Which of 13 crystals that contain tin has an effective electron mass of 0.459 mₑ, within 0.020 mₑ? We calculate the effective electron mass for one candidate at a time, using PBEsol in SIESTA. Before these calculations, each structure had been relaxed with PBE. Earlier calculations give the band gap of each candidate. The table below lists these values.

| candidate | structure | band gap (eV) |
|---|---|---|
| Ba4Zr5SnO15 | Cmmm | 2.994 |
| SiGe2Sn3O12 | P2 | 2.259 |
| Si5SnC6 | P3m1 | 0.760 |
| Ge2SnN4 | I-42d | 0.758 |
| Mg2Zn2GeSn3O12 | R3 | 1.885 |
| Sr3ZrSn2O9 | P-3m1 | 2.573 |
| HfSnPb2O6 | Pmm2 | 1.976 |
| KLaSn2O6 | Amm2 | 0.841 |
| TaInSn2O6 | P4/mmm | 1.640 |
| HfSnPb2O6 | R3m | 2.844 |
| Sr3Ti2SnO9 | P4/mmm | 1.771 |
| Ge5SnN8 | R-3m | 0.976 |
| BaCdSn2O6 | R3 | 1.131 |

For crystals that contain tin, earlier results suggest a pattern. Where the band gap is larger, the effective electron mass is mostly larger as well. We let this guide the search.

The search opens with Ge5SnN8, whose effective electron mass turns out to be 0.144 mₑ. We are below the target, so the next crystal should have a larger band gap. SiGe2Sn3O12 fits, with 2.259 eV, and gives 0.459 mₑ. That is close enough to 0.459 mₑ, and the search ends with this crystal.